Screening crystals of three elements for a target minimum direct gap

The aim is to find which of 16 crystals of three elements has a minimum direct gap of 0.97 eV, to within 0.20 eV. The minimum direct gap is calculated for one candidate at a time with LDA in GPAW. The geometries come from an earlier relaxation with PBEsol. Known values of mean atomic mass for the candidates are as follows.

| candidate | structure | mean atomic mass (u) |
|---|---|---|
| Sc2AlN3 | P-3m1 | 26 |
| Si2GeO6 | C222 | 25 |
| BiVO4 | I4_1/amd | 54 |
| Zn3CdO4 | P-43m | 47 |
| BeSiN2 | Pna2_1 | 16 |
| ZrHf3S8 | P-4m2 | 74 |
| Ga3As2P | P3m1 | 65 |
| AlGaO3 | R3c | 29 |
| SrSnS3 | Pnma | 61 |
| Nb2PbO6 | P-31m | 54 |
| CaCN2 | I-42d | 20 |
| KSbF6 | Fm-3m | 34 |
| Zn2SeS | R3m | 60 |
| SiSnC2 | P-4m2 | 43 |
| ScTaO4 | Cmmm | 48 |
| GaAgO2 | R3m | 52 |

Among crystals of three elements, a higher mean atomic mass has mostly gone with a smaller minimum direct gap in earlier results. The search uses this to pick the next candidate. The first calculation, for Zn2SeS, gives a minimum direct gap of 1.30 eV. The result exceeds the target, so a crystal with a higher mean atomic mass is needed. Ga3As2P, with 65 u, gives 0.63 eV. On a linear estimate, the target corresponds to a mean atomic mass near 62 u. Among the remaining crystals SrSnS3 is closest, at 61 u, and its result is 0.89 eV. This is the crystal that matches 0.97 eV, so the search finishes here.